It was to be found at which pressure the mean nearest-neighbour distance of SnS2 (Fd-3m) comes to 2.5488 Å, within 0.0010 Å. For this, calculations were run with HSE06 in VASP. The settings at which runs are possible are limited to 0, 1, 2 and 3 GPa.

At 0 GPa, the first run gave 2.5650 Å. So far the value is too high. The next setting, 2 GPa, was picked on the side indicated by the fact that pressure usually brings the atoms closer together, and it gave 2.5488 Å. The target of 2.5488 Å is met within the tolerance, so no further runs were needed.